I look for the strain along [010] under uniaxial stress at which the density of WMo (Ama2) comes to 14.51 g/cm³, within 0.01 g/cm³, using r2SCAN in VASP 6.6.1. Runs were possible only at -1.2, 0, +1.2 and +2.4 %, so the answer is limited to these settings.

My first run is at 0 % and yields 14.45 g/cm³.

The last result was too low. Since stretching a crystal usually lowers its density, the target lies toward -1.2 %, and that run gave 14.51 g/cm³.

It meets the target of 14.51 g/cm³ within the tolerance, so I made no further runs.